Screening crystals of space group P3m1 by volume per atom

To find a crystal with a volume per atom of 22.35 Å³ (within 0.90 Å³) among 10 crystals of space group P3m1, I ran SCAN calculations in VASP 6.6.1, one candidate after another. The table below lists each candidate together with its mean atomic mass, known beforehand.

| candidate | mean atomic mass (u) |
|---|---|
| AlBPN | 20.7 |
| Si3GeC2 | 30.2 |
| Cd3Se2S | 87.9 |
| Al2BP3 | 26.3 |
| Sn5C | 100.9 |
| Ca2BiI | 104.0 |
| Si5C | 25.4 |
| Si2Sn | 58.3 |
| Ca2AsI | 70.5 |
| Ga2In2As3P | 78.1 |

I chose candidates with one trend in mind: in earlier results for crystals of space group P3m1, those with a higher mean atomic mass tend to have a larger volume per atom. For Ca2BiI, the first candidate, the volume per atom came out as 39.92 Å³. Since the result is above the target, I picked Si3GeC2, whose mean atomic mass is lower, at 30.2 u. It came out at 13.01 Å³. Going by a straight line through the last two results, the target should lie at a mean atomic mass near 55.8 u. I chose Si2Sn (58.3 u), the closest of those not yet tried, and got 24.49 Å³. I've come to the end of the search without finding a match. Going by the results so far and the rule we've been searching by, the crystal we want should have a mean atomic mass between 30.2 u and 58.3 u, but none of the candidates I haven't yet tried falls in that range. Over three runs in all, the nearest I got was Si2Sn, at 24.49 Å³.